This section determines the pressure that brings the lattice parameter a of BaLaSn2O6 (R32) to 5.877 Å within 0.008 Å. The calculations use CHGNet 0.3.0 in the chgnet package. The setting must come from the list 0, 3, 6 and 12 GPa, as these are the only values at which a run is possible.

We begin at 0 GPa and obtain 5.986 Å. So far the value is too high. Given that pressure usually shortens the lattice parameters, the search turns to 6 GPa, where the calculation yields 5.898 Å.

Still short of the target after a step in the right direction, we go on to 12 GPa and obtain 5.857 Å. The target 5.877 Å falls between the results for 6 GPa and 12 GPa, which neighbour each other among the settings. Since neither result lies within the tolerance, the search ends with 12 GPa as the closest setting, at 5.857 Å. A straight line between the two results reaches the target near 9.1 GPa.